The aim here is to find the thickness of a film with (0001) faces at which the mean nearest-neighbour distance of Ru (hcp) reaches 2.614 Å, to within 0.004 Å. This was done with calculations using PET-OMat-S in UPET. It should be said that runs could only be carried out at 4.3, 8.6, 12.9 and 17.2 Å, and no intermediate settings were considered.

At 17.2 Å, the first calculation gives 2.623 Å.

The first run used the setting at one end of the available range, and the value it gave was too high. This meant that only the settings on one side of it were left to try, so the next run used 12.9 Å, which gave 2.612 Å.

The result is within the tolerance of the target, so the search finished after two runs.